## A search among crystals that contain nickel for a chosen mean nearest-neighbour distance

We search 10 crystals that contain nickel for a crystal whose mean nearest-neighbour distance is 1.87 Å to within 0.01 Å. Each candidate is calculated separately with PBEsol, using GPAW. We already have the mean atomic mass for each crystal, as follows.

| candidate | structure | mean atomic mass (u) |
|---|---|---|
| Fe5Ni2Pt3 | P4/mmm | 98.2 |
| In2NiAg | P2/m | 99.1 |
| CoNi | CsCl type | 58.8 |
| TiCo2Ni | P4/mmm | 56.1 |
| Ni3N | P6_322 | 47.5 |
| Al2NiCu4Ag | R3m | 59.3 |
| ZrNi6Si4 | P-6m2 | 50.5 |
| Ni3Au3Sn2 | P-6m2 | 125.6 |
| NiGe | P6/mmm | 65.7 |
| LaNi5 | P6/mmm | 72.1 |

We can use a trend from earlier results for crystals that contain nickel: those with a higher mean atomic mass mostly show a larger mean nearest-neighbour distance.

We start with ZrNi6Si4, which gives 2.30 Å.

The result is too high. Going to a lower mean atomic mass leads us to Ni3N (mean atomic mass 47.5 u), with a result of 1.86 Å.

This crystal therefore meets the target of 1.87 Å, and the search is complete.